At what biaxial strain in the (110) plane does the density of In2AsP (P-4m2) come to 4.977 g/cm³, within 0.007 g/cm³? To find out, we ran PBE calculations in CP2K at several settings. Because runs can only be done at -1, 0, +1 and +2 %, the question has to be settled at one of these settings.

A first run at +2 % comes out at 4.843 g/cm³.

Our current value is too low. Physics points the way here: stretching a crystal usually lowers its density. Following that, we moved to 0 % and obtained 4.930 g/cm³.

Drawing a straight line through the last two results puts the target near −1.1 %, so we run at −1 %, the closest setting available, and get 4.976 g/cm³.

This lies within the tolerance of the target, so the search ends here, after three runs.

Taken together, the calculations above make up the following sequence of runs.

```
strain (%)  density (g/cm³)
2                     4.843
0                     4.930
−1                    4.976
```